### LaYAl2O6 (I-42m) and strain along [100] under uniaxial stress: a step-by-step search for a wanted density

This search asks which strain along [100] under uniaxial stress gives LaYAl2O6 (I-42m) a density of 5.968 g/cm³, with a tolerance of 0.005 g/cm³. The answer comes from a series of calculations with PBEsol in VASP. Only -1.6, -0.8, 0, +0.8 and +1.6 % are available as settings for the runs, and any answer must be chosen from among them.

Our first calculation, at 0 %, yields 6.022 g/cm³. With a value that is too high, we can use what physics tells us to pick the next setting. In this case stretching a crystal usually lowers its density, which points toward +0.8 %, and that setting gives 5.995 g/cm³. The last two runs define a straight line that crosses the target at around +1.60 %. At +1.6 %, the closest setting to that, the result is 5.967 g/cm³. The result lies within the tolerance, which means the search is finished. Reaching 5.968 g/cm³ took three runs.